# Search over pressure for a target lattice parameter a of GaIn3Se3S (P3m1)

The target was a lattice parameter a of 3.737 Å, within 0.009 Å, for GaIn3Se3S (P3m1), to be reached by choosing the pressure. The calculations were done with PBE+D3(BJ) in VASP. The calculations could be set up only at the following settings: 0, 2, 4 and 8 GPa.

The first run, at 4 GPa, gave 3.824 Å.

At this point the result was too high. It is known that pressure usually shortens the lattice parameters, so the search moved to 8 GPa. This gave 3.743 Å. That value was close enough to 3.737 Å, and the search stopped there, having taken two runs.